**Biaxial strain in the (001) plane required for a target volume per atom in Si7Ge (P-43m)**

Calculations with Tersoff in LAMMPS are used to find the biaxial strain in the (001) plane at which Si7Ge (P-43m) has a volume per atom of 19.849 Å³, within 0.050 Å³. Only the settings -2.4, -1.2, 0, +1.2 and +2.4 % are available for runs.

The search is started at +2.4 %, where 20.813 Å³ is obtained.

Because stretching a crystal usually gives it more volume, and the value so far is too high, the search was moved to +1.2 %. A value of 20.576 Å³ was found.

A straight line through the last two runs reaches the target at about -2.5 %. The nearest available setting, -2.4 %, gives 19.840 Å³.

This is within the tolerance, and the search ends after three runs.

The runs described above are collected in the following table in chronological order.

```
strain (%),volume per atom (Å³)
2.4,20.813
1.2,20.576
-2.4,19.840
```